The pressure at which SiGeSn2 (P-4m2) attains a prescribed change in volume per atom

The pressure is varied until the change in volume per atom of SiGeSn2 (P-4m2) lies within 0.300 % of -2.072 %. The change in volume per atom is obtained with GFN1-xTB in tblite. Only the settings 1.5, 3, 4.5 and 6 GPa are available for calculation.

The first run, at 3 GPa, gives -4.093 %. This value is too low. One run does not show which way to move, so a second run is made at 4.5 GPa. It gives -5.834 %. The last two runs, joined by a straight line, point to about 1.3 GPa. The closest available setting, 1.5 GPa, gives -2.157 %. This result matches the target of -2.072 % within the tolerance. The search ends here, after three runs.